Finding the pressure at which SiGe (zinc blende) reaches a target density

Calculations with LDA in Quantum ESPRESSO are used to determine the pressure at which the density of SiGe (zinc blende) equals 4.242 g/cm³, within a tolerance of 0.020 g/cm³. Only the settings 0, 2, 4 and 6 GPa can be used in the calculations.

Starting at 6 GPa, the value comes out as 4.285 g/cm³.

The value obtained so far is too high. Since pressure raises the density, the next run uses 4 GPa, which gives 4.205 g/cm³.

The settings 4 GPa and 6 GPa are neighbours, and the target of 4.242 g/cm³ lies between their results, but neither result is within the tolerance. The closer of the two is 4 GPa, with 4.205 g/cm³. A straight line between the two results reaches the target at about 4.9 GPa.